### Finding a crystal with a set band gap among crystals that contain indium

Which of 15 crystals that contain indium had a band gap of 3.931 eV, within 0.100 eV? We calculated one candidate after another with RPBE in GPAW 26.7.0. The geometries used here came from an earlier relaxation with PBEsol. Each candidate's mean atomic mass, known beforehand, is listed here.

```
candidate           mean atomic mass (u)
Al5Ga2InAs6P2 (Pm)                    56
AlGaInN3 (P2_1)                       42
GaIn2Sb3 (I-4m2)                     111
GaInP2 (R-3m)                         62
In8SbAs4P3 (R3m)                      90
GaIn2As2P (Cm)                        80
Sc3InO6 (Pc)                          35
InFe3C (Pm-3m)                        59
AlIn2P3 (Imm2)                        58
In4Sb3P (Pmm2)                       107
InCu2Ag (F-43m)                       87
ScAlGaInO6 (Cm)                       35
AlGaIn2S6 (Cm)                        52
InAgO (C2/c)                          80
GaInO3 (R3c)                          47
```

The choice was guided by earlier results for crystals that contain indium: a higher mean atomic mass mostly went with a smaller band gap.

For the first candidate, In4Sb3P, the band gap came out as 0.000 eV. This was too low, so the next candidate had a lower mean atomic mass: Sc3InO6, at 35 u. It gave 3.966 eV. It met the target of 3.931 eV, so no further crystals were examined.